Target: a lattice thermal conductivity at 300 K of 277 W/(m K) for GeC (wurtzite), within 2 W/(m K). The pressure is varied, and each run is calculated with PET-OMAD-S+D3(BJ) in UPET. Results can be obtained for 0, 1.5, 3 and 4.5 GPa, but not for intermediate or other settings.

The run at 0 GPa comes first and gives 256 W/(m K). With the value of the first run too low at the extreme setting, the search can proceed in one direction only. It continues with 3 GPa, giving 278 W/(m K). With the target of 277 W/(m K) met within tolerance, no further run is needed. The search took two runs. Exactly 277 W/(m K) corresponds, by interpolation, to about 2.86 GPa.